### Minimum direct gap among crystals of space group Cc

Among 8 crystals of space group Cc, one is sought whose minimum direct gap equals 3.71 eV, to within 0.07 eV. Candidates are calculated one after another with HSE06, using VASP. The atomic positions and cell shapes were taken from earlier relaxations carried out with PBEsol.

The following table lists the candidates together with their mean atomic mass, which is already known.

| candidate | mean atomic mass (u) |
|---|---|
| Li2GeS3 | 30.4 |
| Cd4SnS6 | 69.2 |
| Cd4GeS6 | 65.0 |
| Si5GeN8 | 23.2 |
| Cd4SiS6 | 60.9 |
| ScBiO3 | 60.4 |
| LiAsSe2 | 60.0 |
| RbAlPBr | 55.8 |

In crystals of space group Cc, a higher mean atomic mass has usually been associated with a smaller minimum direct gap. This observation, limited to crystals of space group Cc, guides the order in which candidates are examined.

The first calculation concerns Cd4SiS6 and yields a minimum direct gap of 2.69 eV.

Because this value is below the target, the next calculation concerns RbAlPBr, whose mean atomic mass is lower, at 55.8 u. It returns 2.90 eV.

This result is too low, so a crystal with a lower mean atomic mass is taken next: Li2GeS3, whose mean atomic mass is 30.4 u. It gives 3.74 eV.

The value lies within the tolerance of the target, and the crystal sought has been identified after three runs.